The search runs over 12 crystals of space group Cm. The target band gap is 1.160 eV, within 0.070 eV. One candidate at a time gets a vdW-DF2 calculation in SIESTA. The structures were relaxed beforehand. That was done with r2SCAN.

The mean atomic mass is available for all candidates. Here are the values:

```
candidate   mean atomic mass (u)
InAlN2                     42.45
AlB3P2N2                   18.67
Ta3W3C5                   104.95
Hf3W3C5                   104.28
YScIn2N4                   52.44
LaBi3O8                    74.49
ScAlIn2N4                  44.70
Zr3W3C5                    80.48
Pt3IrSi4                  111.22
AlB3Sb2N2                  41.37
ScAl3N4                    22.74
Zn2CdTe2Se                 96.22
```

Earlier results for crystals of space group Cm show a trend. Those with a higher mean atomic mass mostly have a smaller band gap. We use this to guide the choice.

The first candidate is ScAlIn2N4. Its band gap comes out at 1.625 eV. Too high. We move to YScIn2N4, whose mean atomic mass is higher at 52.44 u. That gives 1.117 eV. That result falls inside the tolerance. The search ends here with this crystal, after two runs.